The aim is to find the biaxial strain in the (0001) plane at which HfSiO4 (P-6m2) has a mean nearest-neighbour distance of 1.6830 Å, within 0.0008 Å. The mean nearest-neighbour distance is calculated with PBEsol in VASP. Calculations are available only at -4.5, -3, -1.5 and 0 %.

The search begins at 0 %, with a result of 1.6985 Å. Given that stretching a crystal usually moves its atoms apart and that the present value is too high, the next run uses -1.5 %. Its result is 1.6926 Å. The last two runs, joined by a straight line, point to about -3.9 %. At -4.5 %, the nearest available setting, the result is 1.6825 Å. The result lies within the tolerance, so the search stops here.